### Matching a chosen effective electron mass within a set of crystals that contain bismuth

We calculate the effective electron mass of 8 crystals that contain bismuth with AM05 in SIESTA, one candidate at a time, until one comes within 0.02 mₑ of 0.47 mₑ.

Each candidate's band gap is known from previous calculations and is listed below.

| candidate | structure | band gap (eV) |
|---|---|---|
| NbSn2BiO6 | Amm2 | 2.15 |
| Tl2BiAsCl8 | Immm | 1.26 |
| Ba8Bi4NF | C2/m | 0.77 |
| Sr2NbBiO6 | Amm2 | 3.28 |
| Li2BiPO6 | R3 | 1.08 |
| MgSnBi2O6 | R3 | 2.91 |
| MgTiBi2O6 | R3 | 2.56 |
| La2AlBiO6 | R-3 | 1.94 |

Previous results for crystals that contain bismuth show effective electron mass mostly increasing with band gap, so the candidates are chosen with that in mind.

We start with Sr2NbBiO6, which gives 2.07 mₑ. Too high, so we pick a candidate with a smaller band gap. Ba8Bi4NF has 0.77 eV and gives 0.11 mₑ. Drawing a straight line through the two latest results, we expect the target near a band gap of 1.23 eV. The closest remaining candidate is Tl2BiAsCl8 (1.26 eV), which gives 0.48 mₑ. The result lies within the tolerance, which makes this crystal the answer.